## TaNO (P2_1/c): setting the lattice parameter c by share of N replaced by P

Using the unnamed code with HSE06, runs for TaNO (P2_1/c) at different values of share of N replaced by P are made until the lattice parameter c comes within 0.003 Å of 5.210 Å. Available settings for the runs: 0, 4.17, 6.25 and 12.5 %, and no others.

At 6.25 %, the first calculation returns 5.215 Å. Above target so far. To find out which way to go, the next run is at 12.5 % and gives 5.308 Å. Since the value moved the wrong way, 0 %, on the other side, is tried next and gives 5.170 Å. Fitting a straight line to the last pair of runs points to about 3.6 %. At 4.17 %, the nearest setting on offer, the result is 5.208 Å. This meets the tolerance. Search finished.